Calculations with PBEsol in GPAW are used to find which of 10 crystals of space group P-6 that contain germanium reaches a density of 6.8 g/cm³, within 0.3 g/cm³. We go through the candidates one by one.

The table below gives the mean atomic mass of each candidate, which is known in advance.

| candidate | mean atomic mass (u) |
|---|---|
| Zr3Co3SiGe2 | 69.31 |
| Hf3Co3Si2Ge | 93.45 |
| Ru6SiGe2 | 86.64 |
| Ti3Co3SiGe2 | 54.86 |
| Hf3Co3SiGe2 | 98.40 |
| Pt6SiGe2 | 149.31 |
| Ta3Ir3SiGe2 | 143.65 |
| Pd3Ru3Si2Ge | 83.47 |
| Pd3W3SiGe2 | 116.01 |
| Ru3Mo3SiGe2 | 84.93 |

In earlier results for crystals of space group P-6 that contain germanium, crystals with a higher mean atomic mass mostly show a higher density. The choice of candidate follows this trend.

First in line is Pd3W3SiGe2. The calculated density is 13.0 g/cm³. Too high. To bring the value down, we move to a lower mean atomic mass. The next candidate is Zr3Co3SiGe2 with 69.31 u, and it gives 7.8 g/cm³. Following the straight line through the last two results leads to a mean atomic mass near 60.33 u. The best match left is Ti3Co3SiGe2, at 54.86 u. Its value is 7.0 g/cm³. The result lies within the tolerance, so we have found the crystal we wanted after three runs.